Question: at what biaxial strain in the (11-20) plane does the volume per atom of BaSb2O6 (P-31m) reach 15.530 Å³, within 0.030 Å³? I answered this with PBEsol calculations in VASP 6.6.1. Only -3.6, -2.4, -1.2 and 0 % can be run, and nothing in between.

First run, at 0 %: 15.748 Å³.
Current result: too high. Stretching a crystal usually gives it more volume, so the correction points one way, and -2.4 % is the next run. It gives 15.291 Å³.
A straight-line estimate through the last two runs gives about -1.1 %. Running the nearest setting, -1.2 %, yields 15.519 Å³.
That is within the tolerance of the target, so the search stops here after three runs.